**Pressure as a means of setting the density of GeO (P4/nmm)**

We determine the pressure at which the density of GeO (P4/nmm) reaches 5.77 g/cm³ to within 0.01 g/cm³, using LDA calculations in CP2K. The search is restricted to the discrete settings 0, 0.5, 1 and 1.5 GPa.

The first calculation, at 0 GPa, gives 5.62 g/cm³. The present value is too low. Because pressure raises the density, the appropriate next setting is 0.5 GPa, and this yields 5.67 g/cm³. A linear estimate from the two latest runs gives approximately 1.50 GPa. Running at the nearest available setting, 1.5 GPa, yields 5.77 g/cm³. Agreement with 5.77 g/cm³ is thus achieved within the tolerance, concluding the search after three runs.